Among 16 crystals of three elements, which has a bulk modulus of 128.72 GPa, within 7.00 GPa? To find out, we calculated the bulk modulus of one candidate at a time with PBE in the unnamed code. The table below gives the volume per atom for each candidate, as obtained in earlier calculations.

| candidate | structure | volume per atom (Å³) |
|---|---|---|
| TaNb3Sb4 | Pmm2 | 21.449 |
| Cd2TeSe | P3m1 | 32.943 |
| W3MoSi8 | Cmmm | 13.651 |
| Rb6BiAs | P4/mmm | 43.953 |
| InAuSb2 | P-4m2 | 33.276 |
| Ga3BiAs2 | I-4m2 | 26.745 |
| Zr3InN4 | Pm-3m | 12.525 |
| ZrMoN2 | R-3m | 11.085 |
| TiNbMo2 | C2/m | 16.399 |
| MgZnSe2 | P4/mmm | 20.160 |
| Li4MgHg3 | Im-3m | 18.473 |
| CdHgS2 | P3m1 | 26.463 |
| InNi2Ag | P4/mmm | 14.841 |
| MgGeAs2 | Pna2_1 | 25.583 |
| InCu3O2 | Pmma | 16.179 |
| BaSrSi4 | P-3m1 | 24.524 |

Earlier results for crystals of three elements show that those with a larger volume per atom mostly have a lower bulk modulus. We use this to guide the choice of candidates.

1. A first calculation for TiNbMo2 gives 193.56 GPa.
2. Too high a value calls for a larger volume per atom. The next candidate is TaNb3Sb4, at 21.449 Å³, and it gives 128.83 GPa.

This crystal is the one we were looking for, and the search ends here.